# Determination of the biaxial strain in the (0001) plane giving a set minimum direct gap for GaS (P6_3/mmc)

We seek the biaxial strain in the (0001) plane that brings the minimum direct gap of GaS (P6_3/mmc) to 1.729 eV, within 0.050 eV, using PBE+D3(BJ) calculations in VASP 6.6.1. Only the settings -1, 0, +1 and +2 % are available for calculation.

The first run is at 0 % and gives 1.583 eV. The result falls short of the target. To find the direction, a second run is made at +1 %, giving 1.346 eV. A straight line through the last two runs reaches the target at about -0.6 %. The nearest available setting is -1 %, which gives 1.823 eV. Between -1 % and 0 % there is no further setting, and the target of 1.729 eV lies between their results. Neither result is within the tolerance. The best available is -1 %, which gives 1.823 eV. Interpolating linearly gives an estimate of about -0.6 % for the target.